### Selecting from crystals of space group C2 by volume per atom

Using MACE-MPA-0+D3(BJ) in MACE, we calculate the volume per atom of 11 crystals of space group C2 one at a time until we find one that reaches 28.400 Å³ within 0.600 Å³.

We already know the mean atomic mass of all the candidates, and it is given in the following table.

| candidate | mean atomic mass (u) |
|---|---|
| Li4Cd2SiGeO8 | 30.1 |
| RbCuH2O2 | 30.5 |
| LiInP2O6 | 28.0 |
| AlGaP2O8 | 23.9 |
| NbI2O | 90.7 |
| Zn2Sn2Sb3P | 95.6 |
| TiZnAs2S8 | 43.3 |
| AlGaCu2Se2S2 | 55.7 |
| Si3Ge3N8 | 29.6 |
| TiSi2O6 | 22.2 |
| Sc6TaNbO14 | 34.9 |

Among crystals of space group C2, a higher mean atomic mass has mostly gone together with a larger volume per atom in earlier results. We use this trend to decide which candidate to try next.

The first candidate is Li4Cd2SiGeO8, and the calculation gives a volume per atom of 12.178 Å³. As the last result is too low, we pick Zn2Sn2Sb3P, whose mean atomic mass of 95.6 u is higher, and find 28.528 Å³. The result lies close enough to the target of 28.400 Å³, and this crystal is therefore the one sought.